**Screening films with (110) faces for a target ionisation energy**

The aim here is to find which of 11 films with (110) faces has an ionisation energy of 6.01 eV within 0.10 eV, calculating the ionisation energy with HSE06@PBE in GPAW 26.7.0 for one candidate at a time. Each structure entered these calculations after a prior relaxation with PBEsol. The following table gathers the band gap of the candidates, taken from earlier calculations.

```json
[
  {"candidate": "ZnCdTeSe(110)", "crystal structure": "–", "film": "9 Å, Se at the surface", "band gap (eV)": 1.99},
  {"candidate": "BeSnP2(110)", "crystal structure": "–", "film": "10 Å, P at the surface", "band gap (eV)": 1.05},
  {"candidate": "Si(110)", "crystal structure": "diamond", "film": "3.8 Å, H-capped", "band gap (eV)": 2.87},
  {"candidate": "CsRbCl2(110)", "crystal structure": "P4/mmm", "film": "10.1 Å", "band gap (eV)": 5.82},
  {"candidate": "Cd2TeSe(110)", "crystal structure": "–", "film": "9 Å, Te at the surface", "band gap (eV)": 1.95},
  {"candidate": "SnSiO4(110)", "crystal structure": "C222_1", "film": "5.1 Å", "band gap (eV)": 4.42},
  {"candidate": "GePbSe2(110)", "crystal structure": "–", "film": "9 Å, Ge at the surface", "band gap (eV)": 1.13},
  {"candidate": "CsBr(110)", "crystal structure": "CsCl type", "film": "18.0 Å", "band gap (eV)": 5.08},
  {"candidate": "InAlN2(110)", "crystal structure": "I-42d", "film": "5.0 Å", "band gap (eV)": 1.76},
  {"candidate": "PtI2(110)", "crystal structure": "P2_1/c", "film": "10.3 Å", "band gap (eV)": 0.99},
  {"candidate": "AlGaO3(110)", "crystal structure": "C2/m", "film": "8.7 Å", "band gap (eV)": 4.39}
]
```

Since earlier results for films with (110) faces mostly pair a larger band gap with a higher ionisation energy, candidates were chosen with this in mind.

The first candidate is CsRbCl2(110), whose ionisation energy comes out as 6.77 eV. To bring the value down, the search moves to a smaller band gap and takes CsBr(110) (5.08 eV), which gives 6.05 eV. That matches 6.01 eV within the tolerance, so this crystal is the one being looked for.